The aim is to identify one of 13 crystals that contain chlorine with a density of 3.07 g/cm³, accurate to 0.09 g/cm³, and SevenNet-0 calculations in SevenNet 0.13.0 are carried out candidate by candidate.

For all candidates the mean atomic mass is available in advance, as the following table shows.

```
candidate    structure  mean atomic mass (u)
K2YAuCl6         Fm-3m                  57.7
NaCl         rock salt                  29.2
Sr2ClF3            R3m                  44.6
K2NaGaCl6        Fm-3m                  38.4
Sr2SiN2Cl2        C2/m                  43.2
LiH2ClO           Cmcm                  12.1
LaCl3           P6_3/m                  61.3
Zn2PCl           P-4m2                  49.3
CuAgCl2           P3m1                  60.6
K2ReI4Cl2       I4/mmm                  93.7
Ba4Mg2P3Cl3       C2/m                  66.4
Cs2HgPdI5Cl       Fmm2                 124.3
RbClO3             R3m                  33.8
```

Earlier results for crystals that contain chlorine show that those with a higher mean atomic mass mostly have a higher density, and this trend guided the choice of candidates.

Beginning with K2ReI4Cl2, one obtains a density of 4.13 g/cm³. Too high a result leads next to K2YAuCl6, whose mean atomic mass of 57.7 u is lower, and the calculation gives 3.10 g/cm³. This value matches the target of 3.07 g/cm³ within the tolerance, so this crystal is the one sought.